At which biaxial strain in the (100) plane does the median optical transition energy of Mg2SiSnAs4 (I-4) come to 3.421 eV, within 0.009 eV? Calculations with PBEsol in VASP answer this. At present, the runs are limited to -2, -1, 0, +1 and +2 %.

The first run, at 0 %, gives 3.527 eV. Too high so far. A single point cannot tell which way the value moves, so another run is made at −1 %, giving 3.572 eV.

A linear estimate from the previous two runs gives about +2.4 %. Next comes +2 %, the nearest available setting, with 3.419 eV. With the target of 3.421 eV met within the tolerance, the search ends.